The question addressed here is which biaxial strain in the (0001) plane gives Bi2Te3 (R-3m) a minimum direct gap of 0.508 eV, with a tolerance of 0.010 eV. The answer is obtained from HSE06@PBE calculations in GPAW 26.7.0. The atomic positions and cell parameters were fixed at the result of a preceding relaxation with PBE+D3(BJ). Runs can be carried out at -1.2, 0, +1.2 and +2.4 % only.

At 0 %, the starting point, the calculation returns 0.535 eV. The value exceeds the target, but one run alone does not indicate the direction of change. A second calculation at +2.4 % gives 0.399 eV. The runs at 0 % and +2.4 % fall on opposite sides of the target. The next run, at +1.2 % between them, gives 0.465 eV. The workflow reports no setting within the tolerance. The target of 0.508 eV falls between the results for the adjacent settings 0 % and +1.2 %. The smaller deviation occurs at 0 %, which gives 0.535 eV, and a straight-line interpolation between the two results reaches the target at about +0.5 %.